We search for the share of Si replaced by Pb that sets the mean nearest-neighbour distance of Si3Ge4Sn (Amm2) to 2.47 Å within 0.01 Å. Each run uses r2SCAN in the unnamed code. Calculations are available only at 0, 33.3, 66.7 and 100 %.

At 100 %, the first calculation yields 2.70 Å.

The opening run, at an extreme setting, returns too high a value. This leaves settings on one side only. With 33.3 %, the result is 2.47 Å.

This agrees with the target within the tolerance, and the search ends.